I looked for the biaxial strain in the (010) plane at which In3Cu2Au2Sn (Pmm2) has an in-plane stress of -0.5 GPa, allowing 0.1 GPa either way, and used PBE in VASP 6.6.1 for every run. The settings are limited to -2, -1, +1 and +2 %, so any run has to use one of them.

The search began at -1 %, with a result of -0.1 GPa. The current value is too high. More stretching needs more tensile stress, so I chose -2 % as the next setting. It gave -0.5 GPa. Since this lies within the tolerance, no further runs were needed. The search took two runs in total.